Locating a chosen minimum direct gap among crystals that contain silicon

Which of 10 crystals that contain silicon has a minimum direct gap of 2.166 eV, within 0.090 eV? To find out, the minimum direct gap is calculated with PBE in VASP for one candidate at a time. The table that follows lists the mean nearest-neighbour distance of each candidate, taken from earlier calculations.

| candidate | mean nearest-neighbour distance (Å) |
|---|---|
| SiGeO4 (I4_1md) | 1.80 |
| CrSi2 (P6_222) | 2.47 |
| SiGe2PbS5 (Cm) | 2.37 |
| ZrHf2SiO8 (P-4m2) | 1.99 |
| ZrPtSi (half-Heusler) | 2.65 |
| Hf4Si2GeSnO16 (P-4m2) | 1.81 |
| SiGe (Pmna) | 2.40 |
| Mg2TiSiO6 (Cm) | 1.85 |
| Si3Sn (R3m) | 2.43 |
| Si2Ge3PbN8 (Pm) | 1.82 |

Earlier results for crystals that contain silicon show that those with a larger mean nearest-neighbour distance mostly have a smaller minimum direct gap. This trend guides the choice of candidates.

For CrSi2, the first candidate, the calculation gives 0.524 eV.

Since the value falls short of the target, the search moves to ZrHf2SiO8, whose mean nearest-neighbour distance of 1.99 Å is smaller. Its result is 1.713 eV.

Drawing a straight line through the last two points, one expects the target at a mean nearest-neighbour distance of roughly 1.81 Å. The nearest remaining crystal is Hf4Si2GeSnO16, with 1.81 Å, which yields 3.523 eV.

Fitting a straight line to the last two results gives about 1.94 Å as the mean nearest-neighbour distance for the target. With 1.85 Å, Mg2TiSiO6 is the nearest candidate left, and it comes out at 2.152 eV.

Here the target of 2.166 eV is met, and the crystal in question has been found after four runs.